Target: a minimum direct gap of 4.2 eV, within 0.2 eV, among 15 crystals that contain caesium. Candidates are run one by one with LAK in VASP 6.6.1. Before these calculations, each structure was relaxed with r2SCAN.

The table gives the known mean atomic mass for every candidate.

| candidate | structure | mean atomic mass (u) |
|---|---|---|
| Cs2TeCl6 | Fm-3m | 67 |
| CsAgCl2 | P4/nmm | 78 |
| Cs2PtC2 | P-3m1 | 97 |
| CsYSe2 | R-3m | 95 |
| CsPbI3 | P4/mbm | 144 |
| CsSnI2Br | P4/mmm | 117 |
| CsLiCl2 | P4/nmm | 53 |
| CsScHf2O6 | Amm2 | 63 |
| Cs2CdSnBr2Cl4 | I4/mmm | 80 |
| CsGeI3 | P4/mbm | 117 |
| CsScTl2F6 | I4/m | 70 |
| CsRb2ScF6 | I4/m | 46 |
| CsAlBr2Cl2 | R3m | 65 |
| CsRbTl2Cl6 | F-43m | 84 |
| Cs2RbAsBr6 | Fm-3m | 91 |

Among crystals that contain caesium, a higher mean atomic mass has mostly gone with a smaller minimum direct gap in earlier results, and the choice follows this.

CsPbI3 is run first and yields 2.0 eV. That is too low, so a crystal with a lower mean atomic mass is next: CsSnI2Br, at 117 u. It gives 0.6 eV. The rule of thumb fails for CsSnI2Br, whose result moved off target. Since mean atomic mass is not all that counts, more candidates follow. To bring the value up, CsScHf2O6 follows, whose mean atomic mass of 63 u is lower. Result: 4.3 eV. This is the crystal that was sought, and the search ends.